## Pressure as a handle on the lattice parameter c of AlN (wurtzite)

At which pressure does the lattice parameter c of AlN (wurtzite) reach 4.941 Å, to within 0.006 Å? We answer this with MEAM calculations in LAMMPS 22 Jul 2025. Only the settings 0, 5, 10 and 20 GPa are available for runs.

At 20 GPa, the first result is 4.861 Å. The value so far is too low. Since pressure usually shortens the lattice parameters, the next run uses 5 GPa, which gives 4.945 Å. This is within the tolerance, so the search ends here.